Which biaxial strain in the (0001) plane gives NbN (NiAs type) the right Fermi velocity

Here we're looking for the biaxial strain in the (0001) plane that gives NbN (NiAs type) a Fermi velocity of 4.75 ×10⁵ m/s, within 0.02 ×10⁵ m/s. The calculations are done with r2SCAN in the unnamed plane-wave code. We can only run it at -2.4, -1.2, 0, +1.2 and +2.4 %, so those are the settings to pick from.

At 0 %, the result is 4.59 ×10⁵ m/s. We're under the target. To see which way things go, we try -1.2 %, and that gives 4.48 ×10⁵ m/s.

If you draw a straight line through the last two points, it reaches the target near +1.7 %. So we go to +1.2 %, the closest available, and get 4.69 ×10⁵ m/s. The linear estimate from the last two runs puts the target at about +1.9 %. At +2.4 %, the nearest option, we get 4.76 ×10⁵ m/s. This result meets the target within the tolerance, and with four runs made, we're finished.